**Finding a crystal with a chosen Debye temperature among crystals of three elements**

Among 12 crystals of three elements, one with a Debye temperature of 1111.8 K is sought. The tolerance is 30.0 K. Calculations run one by one with CP2K 2026.2 and LDA. For each candidate, the mean atomic mass is known in advance:

| candidate | mean atomic mass (u) |
|---|---|
| GaInS2 (P4/mmm) | 62 |
| Cd3SeS2 (I-4m2) | 80 |
| AlBN2 (P3m1) | 16 |
| Al4SbAs3 (P-43m) | 57 |
| ZnHg2Te3 (Imm2) | 142 |
| Pb3SeS2 (I4/mmm) | 127 |
| GaAlAs2 (P3m1) | 62 |
| CsHgSb (P6_3/mmc) | 152 |
| Ca4Bi2O (I4/mmm) | 85 |
| B2AsN (P-4m2) | 28 |
| SnPb3S4 (Pm-3m) | 109 |
| Na3SbS4 (I-43m) | 40 |

Among crystals of three elements, a higher mean atomic mass mostly goes with a lower Debye temperature. This rule comes from earlier results. It is used to pick the next candidate.

The search starts with Al4SbAs3. The result is 363.1 K. This is below the target. The next candidate should have a lower mean atomic mass. The choice is AlBN2 (16 u), which gives 1126.8 K. With this result the search is complete after two runs. This crystal is the answer.